# A search over share of Ge replaced by Si for a given longitudinal speed of sound in Ge2SnN4 (Pm)

The aim here is a longitudinal speed of sound of 6.425 km/s for Ge2SnN4 (Pm), accurate to 0.100 km/s, and the setting to vary is the share of Ge replaced by Si. All runs use PBEsol in the unnamed code. We should keep in mind that runs can only be made at the following settings: 0, 25, 50, 75 and 100 %.

A first run at 0 % yields 5.879 km/s.

The first run used a setting at one end of the available range, and its value came out too low. Only settings on one side remain, so the next run uses 25 %. It gives 6.101 km/s.

A linear estimate from the last two runs puts the target at roughly 61 %. The nearest setting is 50 %, which gives 6.678 km/s.

So the search stops short. The results for 25 % and 50 %, which are adjacent settings, bracket the target of 6.425 km/s, but neither is close enough. Of the two, 50 % comes nearer, at 6.678 km/s. Drawing a straight line between them, the target would be reached at about 39 %.